### CoCu (WC type): setting the surface energy by thickness of a film with (11-20) faces

The task: find the thickness of a film with (11-20) faces at which the surface energy of CoCu (WC type) comes to 1.990 J/m², within 0.007 J/m². The runs use SevenNet-0 in SevenNet. We may pick from 4.9, 6.1, 7.4 and 8.6 Å. No other setting can be run.

At 7.4 Å, the first run gives 1.883 J/m². That is too low. One run does not show which way to go. So a second run follows at 4.9 Å. It gives 1.990 J/m². It meets the tolerance. In total the search took two runs.